# Which number of layers gives the wanted band gap for WSeS (P-3m1)

I looked for the number of layers at which WSeS (P-3m1) has a band gap of 0.95 eV, within 0.02 eV. The runs used LDA in PySCF. I didn't relax the structures with the method used here. They had been relaxed with r2SCAN+D3(BJ) beforehand. We can only run it at 1, 2, 3 and 4 layers.

I began with a run at 3 layers. It came out at 1.00 eV. That was above the target, and one run can't show the direction. A second run at 1 layer gave 1.75 eV. The last step moved away from the target. Next was 4 layers, in the other direction. That gave 0.94 eV. This lies within the tolerance of the target. The search took three runs.